The task is to find which of 13 crystals of three elements has a minimum direct gap of 1.83 eV, to within 0.20 eV. The minimum direct gap is calculated for one candidate at a time with mBJ in VASP. Structural relaxation was carried out separately, with r2SCAN, prior to these calculations. Known values of mean atomic mass for the candidates are as follows.

| candidate | structure | mean atomic mass (u) |
|---|---|---|
| ScAuS2 | R-3m | 76.51 |
| Hf3GeO8 | P-43m | 61.34 |
| ZrHf2O6 | Immm | 60.47 |
| TaIrSi | half-Heusler | 133.75 |
| Pb3Se2S | C2/m | 135.27 |
| Sc3InN4 | P2_1/m | 38.21 |
| MgZnO2 | R3m | 30.42 |
| BeSiN2 | P3m1 | 16.28 |
| LaTlS2 | R-3m | 101.85 |
| HfSnO3 | cubic perovskite | 69.04 |
| NaNbO3 | cubic perovskite | 32.78 |
| GaBO3 | R-3c | 25.71 |
| Al3InS6 | Cm | 38.81 |

In crystals of three elements, earlier calculations show the minimum direct gap tending to be smaller when the mean atomic mass is higher. Candidates are chosen with this in mind.

We began with LaTlS2, which gives 2.52 eV. The value exceeds the target. We therefore moved to TaIrSi, whose mean atomic mass is higher at 133.75 u, and obtained 1.64 eV. This crystal meets the requirement, and no further candidates need checking.